Calculations with r2SCAN+SOC in the unnamed plane-wave code determine at which biaxial strain in the (001) plane the density of states near the Fermi level of ThTc2Si2 (I4/mmm) reaches 0.79 states/eV per atom, to within 0.01 states/eV per atom. Calculations are available only at -1.6, -0.8, 0, +0.8 and +1.6 %.

At −1.6 %, the first run yields 0.92 states/eV per atom. Starting from an end of the range gave a value that was too high. All remaining settings lie on one side, and −0.8 % is next. The result is 0.90 states/eV per atom. Still short of the target after a step in the right direction. Going on to 0 % gives 0.86 states/eV per atom. By a linear estimate the target lies at about +1.40 %. The run at +1.6 %, the nearest setting, gives 0.71 states/eV per atom. A straight line through the two latest results meets the target near +0.75 %, so the next run uses +0.8 % and gives 0.79 states/eV per atom. The result lies close enough to 0.79 states/eV per atom, within the tolerance, and the search is complete.